# Matching a target volume per atom among crystals that contain oxygen

We search 12 crystals that contain oxygen for one with a volume per atom of 14.1 Å³ within 0.4 Å³, calculating the volume per atom with r2SCAN+D3(BJ) in GPAW 26.7.0 for one candidate at a time.

The table collects the mean atomic mass of the candidates, which we know before starting.

```
candidate           mean atomic mass (u)
Ga2O3 (R-3c)                          37
ZnSnO2 (P4mm)                         54
SiO2 (Fd-3m)                          20
ZnH2O2 (P-3m1)                        20
Si3GeC2O4 (C2)                        24
MgH2O2 (P-3m1)                        12
MgO (zinc blende)                     20
CdMoTeO6 (P-42_1m)                    48
InCuO (Cmme)                          65
Cu2O (Pn-3m)                          48
OsO4 (C2/c)                           51
CsBe2BO3F2 (R32)                      28
```

We rely on earlier results for crystals that contain oxygen, in which a higher mean atomic mass mostly accompanies a larger volume per atom, to select among the candidates.

For MgH2O2, the first candidate, we obtain a volume per atom of 7.8 Å³. The value falls short of the target, and we choose CdMoTeO6, whose mean atomic mass is higher at 48 u. It gives 13.8 Å³. This crystal is the one sought, and the search ends.